The strain along [0001] under uniaxial stress at which Si5Ge4C (R3m) attains a given mean nearest-neighbour distance

The task is to find the strain along [0001] under uniaxial stress that brings the mean nearest-neighbour distance of Si5Ge4C (R3m) to 2.2617 Å, within 0.0006 Å, with MACE-MPA-0 calculations in MACE 0.3.16. Calculations are available only at -2, -1, 0, +1 and +2 %.

The first run, at 0 %, gives 2.2641 Å.

The result is too high, and because stretching a crystal usually moves its atoms apart, the search moves to -1 %, where the value is 2.2613 Å. The search thus ends after two runs, the target of 2.2617 Å being met within the tolerance.